### The hunt for a set band gap among crystals that contain zinc

Calculations with PBEsol in FLEUR MaX-R8.1 are made one candidate at a time, to find which of 10 crystals that contain zinc has a band gap of 2.27 eV, within 0.09 eV. Before these calculations, the crystal structures had been relaxed with PBE.

The mean atomic mass of every candidate is already known and is listed below.

| candidate | structure | mean atomic mass (u) |
|---|---|---|
| MgZnF4 | P-42_1m | 27.6 |
| ZnCu7 | P2/m | 63.8 |
| Mg3Zn2O5 | R-3m | 28.4 |
| MgZn | Pmma | 44.8 |
| ZnCdSnO4 | Pmma | 51.5 |
| ZnCdO2 | R3m | 52.4 |
| Zn2CdHgS4 | P3m1 | 71.5 |
| Zn2TeSe | R-3m | 84.3 |
| Zn2CuAu | Heusler | 97.8 |
| Zn2Al2GaInO8 | C2/m | 35.5 |

Previous results offer a hint for crystals that contain zinc: where the mean atomic mass is higher, the band gap is mostly smaller.

A calculation for ZnCdSnO4 opens the search and yields 0.31 eV. To bring the value up, a crystal with a lower mean atomic mass is chosen: MgZnF4, at 27.6 u. It gives 4.57 eV. A linear estimate aims at a mean atomic mass of about 40.5 u, and MgZn, at 44.8 u, is the nearest candidate remaining. It gives 0.00 eV. By a linear estimate from the last two results, the target lies near a mean atomic mass of 36.3 u. The closest remaining candidate is Zn2Al2GaInO8, at 35.5 u, which yields 2.26 eV. This is the crystal the search was looking for, found after four runs.